Which of 12 films with (11-20) faces has a surface energy of 0.42 J/m², within 0.03 J/m²? Candidates are run in turn with PBE in VASP 6.6.1. For each candidate, the mean nearest-neighbour distance from earlier calculations is as follows.

| candidate | crystal structure | film | mean nearest-neighbour distance (Å) |
|---|---|---|---|
| Cd3Te2Se(11-20) | P3m1 | 6.9 Å | 2.7305 |
| LiNbO3(11-20) | R3c | 7.8 Å | 1.8792 |
| NaInF4(11-20) | R-3m | 7.8 Å | 2.1394 |
| Sn3Te2Se(11-20) | P-3m1 | 6.7 Å | 3.0212 |
| AlAs(11-20) | wurtzite | 16.2 Å | 2.4609 |
| CoAuSi4(11-20) | R-3m | 3.9 Å | 2.2914 |
| AlInCu2O4(11-20) | P-3m1 | 4.7 Å | 1.8715 |
| Ga2AsN(11-20) | R3m | 5.5 Å | 2.0654 |
| CdSnP2(11-20) | R3m | 4.2 Å | 2.4755 |
| Si3GeSnC3(11-20) | P3m1 | 5.1 Å | 1.9380 |
| MgSiN2(11-20) | P3m1 | 6.2 Å | 1.7693 |
| ZnCdSeS(11-20) | R3m | 8.2 Å | 2.4148 |

Earlier results for films with (11-20) faces show that those with a larger mean nearest-neighbour distance mostly have a lower surface energy. This guides the choice of candidates. Starting with ZnCdSeS(11-20), the calculated surface energy is 0.20 J/m². Below target. The next candidate, NaInF4(11-20), has a smaller mean nearest-neighbour distance of 2.1394 Å and returns 0.30 J/m². Linear estimate from the last two points: mean nearest-neighbour distance about 1.8089 Å. The closest remaining candidate is MgSiN2(11-20), at 1.7693 Å, which yields 0.92 J/m². The last two results, joined by a straight line, point to a mean nearest-neighbour distance of roughly 2.0678 Å. Next: Ga2AsN(11-20) (2.0654 Å), result 0.39 J/m². Ga2AsN(11-20) meets the target with 0.39 J/m², after four runs.